A series of PBEsol calculations with VASP was used to identify the pressure at which the lattice parameter a of Na3Sb (Pmm2) comes to 3.30 Å, within 0.01 Å. Calculations are available only at the following settings: 0, 1, 2 and 4 GPa.

The first setting, 0 GPa, gives a value of 3.41 Å.
It is known that pressure usually shortens the lattice parameters. As the value so far was too high, the search moved to 2 GPa, where the result was 3.32 Å.
Continuing in the same direction, the calculation at 4 GPa gives 3.25 Å.
The search ends without a setting that meets the tolerance. The target of 3.30 Å falls between the results obtained at 2 GPa and 4 GPa, which are adjacent among the available settings. The nearest value, 3.32 Å, belongs to 2 GPa. A straight line between the two results would reach the target at about 2.6 GPa.